Biaxial strain in the (001) plane as a means of setting the minimum direct gap of Hf5GeN8 (I-4)

Using VASP 6.6.1 at the PBE level, we search for the biaxial strain in the (001) plane at which the minimum direct gap of Hf5GeN8 (I-4) equals 1.98 eV within 0.01 eV. The set of settings at which runs were possible comprises -2.25, -1.5, -0.75 and 0 % and no others.

The first run, at -0.75 %, gives 1.95 eV.

The value lies below the target. To establish the direction of change, a second run at 0 % is made, giving 1.98 eV.

This value lies within the tolerance, and the search therefore ends after two runs.